## Which of the films that contain magnesium has the target surface energy?

Using PET-OMat-S in UPET 0.3.1, we go through 10 films that contain magnesium one by one, looking for a surface energy of 0.256 J/m² within 0.040 J/m². We already have the mean nearest-neighbour distance for all candidates from earlier calculations. Here they are:

| candidate | crystal structure | film | mean nearest-neighbour distance (Å) |
|---|---|---|---|
| MgZn4Te4Se(100) | Imm2 | 8.7 Å | 2.60 |
| MgZn4Se4S(11-20) | R3m | 4.0 Å | 2.38 |
| Mg2Ge(111) | antifluorite | 14.7 Å | 2.75 |
| MgS(10-10) | P6_3mc | 10.5 Å | 2.38 |
| Mg2SnO4(010) | Pbam | 9.8 Å | 1.99 |
| MgBC(11-20) | P-6m2 | 8.5 Å | 1.87 |
| Mg3ZnO4(010) | C2/m | 7.5 Å | 2.05 |
| Mg2AgSn2(001) | I4_1/amd | 5.2 Å | 2.85 |
| Mg2InCuS4(100) | I-42m | 11.2 Å | 2.40 |
| CaMgSi2Ge2(11-20) | R3m | 3.8 Å | 2.54 |

Among films that contain magnesium, a larger mean nearest-neighbour distance has mostly gone with a lower surface energy in earlier results. We use that to guide the choice.

The search begins with MgBC(11-20). Its surface energy is 1.361 J/m². The result is too high, so the next mean nearest-neighbour distance should be larger. MgZn4Te4Se(100) has 2.60 Å. It gives 0.236 J/m². That matches the target of 0.256 J/m², and the search ends after two runs.